## Adjusting biaxial strain in the (0001) plane to reach a target volume per atom in TaSe2 (CdI2 type)

This entry records a search for the biaxial strain in the (0001) plane at which TaSe2 (CdI2 type) has a volume per atom of 23.418 Å³, to within 0.070 Å³. All runs use optB88-vdW in SIESTA. No settings other than -2, -1, 0, +1 and +2 % could be computed in this series.

The initial run at 0 % returned 22.775 Å³. The present result is too low, and because stretching a crystal usually gives it more volume, the appropriate side of the range is clear. The next run, at +1 %, returned 23.122 Å³.

The last two results, joined by a straight line, indicate roughly +1.9 %. At +2 %, the closest setting, the result was 23.454 Å³. The result agrees with the target of 23.418 Å³ within the tolerance, so no further runs are needed. The search took three runs.